# The band gap of crystals that contain tin and the search for a target value

The aim was to find, among 12 crystals that contain tin, a crystal with a band gap of 1.22 eV within 0.05 eV. Calculations used PBEsol in FLEUR MaX-R8.1, one candidate after another. The structures used here had been relaxed with PBE+D3(BJ). The mean atomic mass of each candidate is known and given in the table.

```
candidate	structure	mean atomic mass (u)
ZnSnO2	P4/nmm	54.0
HfSnSe2S2	Pm	86.5
SnSeS	P3m1	76.6
ZrSnS4	P2/m	56.4
SnSeS	P6_3mc	76.6
SnTeSe	P3m1	108.4
ZnSnO2	P4mm	54.0
PtSnSe2S2	Pm	89.3
CdSnO2	P4mm	65.8
SnSe2	P6_3/mmc	92.2
Sn3Se4S2	P-1	81.8
SnPbP2	R3m	97.0
```

We guided the choice by a trend seen in earlier results for crystals that contain tin. Those with a higher mean atomic mass mostly show a smaller band gap.

The first calculation, for PtSnSe2S2, gives 0.21 eV.

The result falls short of the target. ZnSnO2 (P4/nmm), with its lower mean atomic mass of 54.0 u, gives 1.25 eV.

The result is within the tolerance, so the search ends with this crystal after two runs.